Searching over pressure for a target minimum optical phonon frequency in Ge3N4 (P31c)

Our question: at what pressure does the minimum optical phonon frequency of Ge3N4 (P31c) reach 108.9 cm⁻¹, within 0.5 cm⁻¹? We answer it with PBEsol calculations in the unnamed code. The answer must come from the settings we can actually run. Those are 0, 4, 8 and 16 GPa, and only those.

The first run is at 0 GPa. It gives 111.4 cm⁻¹.

We started at the extreme setting. The value was too high. So we can only move in one direction, and 8 GPa comes next. It gives 106.2 cm⁻¹.

From a straight line through the last two results, we expect the target near 3.8 GPa. The nearest setting on offer is 4 GPa. There we get 108.7 cm⁻¹.

This is within the tolerance, and the search ends. In total we made three runs.

Here is the full list of runs. The order is the order of calculation.

```
pressure (GPa),min. optical phonon at Γ (cm⁻¹)
0,111.4
8,106.2
4,108.7
```